# The minimum direct gap of crystals that contain fluorine: locating a chosen value

One at a time, 10 crystals that contain fluorine are calculated with LDA in FLEUR MaX-R8.1 until one shows a minimum direct gap of 9.17 eV, within 0.20 eV. The structures used here had been relaxed beforehand with r2SCAN.

Listed below is the mean atomic mass of every candidate, which is known in advance.

```
candidate,structure,mean atomic mass (u)
Sr2OF2,Cmmm,45.8
BaTiF6,R-3m,37.4
Sn2OF5,C2/m,43.6
MgF2,rutile,20.8
CaF2,fluorite,26.0
LiF,rock salt,13.0
Ba2CuO2F,R-3m,64.9
KF,rock salt,29.0
SrCuTeF,P4/nmm,74.4
NaF,rock salt,21.0
```

Earlier results for crystals that contain fluorine show that those with a higher mean atomic mass mostly have a smaller minimum direct gap, which guides the choice among these candidates.

To begin with, SrCuTeF is calculated and yields 1.41 eV. With the result below the target, LiF is chosen for its lower mean atomic mass of 13.0 u. It gives 9.15 eV. Since this is within the tolerance of the target value, this crystal is the one that was looked for, found after two runs.